This workflow searches 12 crystals of space group P3m1 for a Fermi velocity of 4.501 ×10⁵ m/s, accepting results within 0.100 ×10⁵ m/s. Each candidate is calculated in turn with r2SCAN in VASP 6.6.1. These calculations start from structures that had already been relaxed with PBE. Below, the candidates are listed together with their mean atomic mass, which is known beforehand.

<table>
<tr><th>candidate</th><th>mean atomic mass (u)</th></tr>
<tr><td>AlWN2</td><td>59.71</td></tr>
<tr><td>TiMoC</td><td>51.94</td></tr>
<tr><td>CoNiRu2</td><td>79.94</td></tr>
<tr><td>GaCuO2</td><td>41.32</td></tr>
<tr><td>HfTaCN</td><td>96.36</td></tr>
<tr><td>ZrHfCN</td><td>73.93</td></tr>
<tr><td>Co2NiIr</td><td>92.19</td></tr>
<tr><td>NiCuRu</td><td>74.44</td></tr>
<tr><td>InPdSn</td><td>113.32</td></tr>
<tr><td>CoPd</td><td>82.68</td></tr>
<tr><td>CoNiRu</td><td>72.90</td></tr>
<tr><td>TaGeSnC</td><td>96.08</td></tr>
</table>

Among crystals of space group P3m1, a higher mean atomic mass has mostly gone with a higher Fermi velocity in earlier results. The search uses this to decide which candidate to try.

The search starts with HfTaCN. Its Fermi velocity comes out at 4.909 ×10⁵ m/s. The result lies above the target. We therefore move to a lower mean atomic mass and try TaGeSnC (96.08 u), which gives 4.561 ×10⁵ m/s. The value is close enough to 4.501 ×10⁵ m/s, so this is the crystal required.